**Which of the crystals that contain lithium meets a target effective hole mass**

The task is to find which of 11 crystals that contain lithium has an effective hole mass of 1.63 mₑ, to within 0.08 mₑ. Calculations with WC in GPAW give the effective hole mass of one candidate at a time. We take the geometries from an earlier relaxation with PBEsol. The following table reports the minimum direct gap of each candidate as known from earlier calculations.

| candidate | minimum direct gap (eV) |
|---|---|
| LiIn2AgSe4 (I-4) | 0.752 |
| Li4Ti2SiGeO10 (P-4m2) | 3.762 |
| LiIn3P2Te2 (P-4m2) | 0.699 |
| LiIn2AgTe4 (I-4) | 0.792 |
| LiIn2AgS4 (I-4) | 1.215 |
| Li2O (Pn-3m) | 3.143 |
| Li4Ti2SiPbO10 (P-4m2) | 1.999 |
| LiTa2AuO6 (R3) | 1.664 |
| Li4Ti2SiSnO10 (P-4m2) | 3.371 |
| NaLiTa2O6 (R3) | 3.332 |
| LiNO3 (R-3c) | 3.419 |

Earlier results indicate that, within crystals that contain lithium, the effective hole mass is mostly larger where the minimum direct gap is larger. This trend guides the selection. The search starts with LiIn2AgS4, whose effective hole mass comes out at 0.46 mₑ. That is too low, so the next candidate has a larger minimum direct gap: Li2O, at 3.143 eV. It gives 2.04 mₑ. Too high, so we pick a crystal with a smaller minimum direct gap. The choice is Li4Ti2SiPbO10, at 1.999 eV, which gives 1.62 mₑ. This crystal fits the target of 1.63 mₑ, and the search concludes after three runs in total.